At which strain along [100] under uniaxial stress does the uniaxial stress of In3Ag2Au (Amm2) reach 0.96 GPa within 0.20 GPa? Determined by calculations with LDA in VASP. Of all settings, only -2, -1, +1 and +2 % can be used for runs.

The first run, at +2 %, gives 1.70 GPa. The result is too high, and more stretching needs more tensile stress. The search therefore continues with -1 %, giving -0.67 GPa. By a straight line through the last two runs, the target lies at about +1.1 %. Run at +1 %, the nearest available: 0.85 GPa. The search is complete after three runs, as this result lies within tolerance.